## Mean nearest-neighbour distance among crystals of space group P6_3mc

The question was which of 11 crystals of space group P6_3mc had a mean nearest-neighbour distance of 2.44 Å, within 0.03 Å. The mean nearest-neighbour distance was calculated for one candidate at a time with PBE+D3(BJ) in CP2K 2026.2. The following table gives the known mean atomic mass of each candidate.

<table>
<tr><th>candidate</th><th>mean atomic mass (u)</th></tr>
<tr><td>AlGa2N3</td><td>34.74</td></tr>
<tr><td>ZnHgS2</td><td>82.52</td></tr>
<tr><td>BiTeCl</td><td>124.01</td></tr>
<tr><td>SnC</td><td>65.36</td></tr>
<tr><td>ZnTe</td><td>96.49</td></tr>
<tr><td>AlGa2P3</td><td>43.23</td></tr>
<tr><td>SiC</td><td>20.05</td></tr>
<tr><td>GaS</td><td>50.89</td></tr>
<tr><td>GaInSe2</td><td>85.62</td></tr>
<tr><td>LiCuSb</td><td>64.08</td></tr>
<tr><td>AlGa2Bi3</td><td>132.23</td></tr>
</table>

Among crystals of space group P6_3mc, a higher mean atomic mass had mostly gone with a larger mean nearest-neighbour distance in earlier results. The choice was guided by this.

For the first candidate, AlGa2N3, the result was 1.92 Å.

Too low. The search moved to a higher mean atomic mass and chose GaInSe2, at 85.62 u, which gave 2.58 Å.

From the last two results, a straight line gave a mean atomic mass of about 74.83 u for the target. ZnHgS2, at 82.52 u, was the nearest remaining crystal and gave 2.39 Å.

After three runs, the search ended without a match. The results so far and the rule that guided the search placed the mean atomic mass of the wanted crystal between 82.52 u and 85.62 u, but none of the untried candidates fell in that range. The closest result was that of ZnHgS2, at 2.39 Å.